For HgS (zinc blende), we search for the share of Hg replaced by Be that yields a band gap of 0.344 eV, allowing a deviation of 0.100 eV. Each trial is a calculation with PBEsol in VASP 6.6.1. Runs can be made at 0, 25, 50, 75 and 100 %, but not at values in between or beyond these.

Starting at 0 %, we obtain 0.000 eV. The first run already used a setting at one end of the available range, and its value came out too low. Only settings on one side of it are therefore left to try, so the search moves on to 25 %, which gives 0.386 eV. Since this is within the tolerance, no further runs are needed, and the search ends after two runs. An interpolation between the runs places the setting for exactly 0.344 eV at about 22.3 %.